## Choice of biaxial strain in the (11-20) plane for a target volume per atom in WN (WC type)

The task in this entry is to find the biaxial strain in the (11-20) plane at which the volume per atom of WN (WC type) comes to 10.373 Å³, with a tolerance of 0.010 Å³. I use PBE in SIESTA 5.4.2. For this question I am restricted to runs at -1.5, -1, -0.5 and 0 %.

I start at -1.5 % and obtain 10.181 Å³. The value so far is too low. Since stretching a crystal usually gives it more volume, I move to -0.5 %, which gives 10.311 Å³. A linear estimate from the last two runs puts the target near -0.02 %. I run at 0 %, the closest available setting, and get 10.377 Å³. This is within the tolerance, so I stop here.